Setting the Debye temperature of BaAlGeH (P3m1) by share of Ba replaced by Sr

The goal is the share of Ba replaced by Sr at which BaAlGeH (P3m1) has a Debye temperature of 370.4 K, to within 2.0 K. Each run uses PET-OMAD-S in UPET. The choice of setting is limited to 0, 33.3, 66.7 and 100 %.

The first setting tried is 66.7 %. It yields 351.5 K. This is too low. With a single run the direction is unknown, so we test 33.3 % and get 335.5 K. The last step went the wrong way. So we try 100 %, on the other side, and get 371.4 K. That is within the tolerance, so no further run is needed. Total: three runs.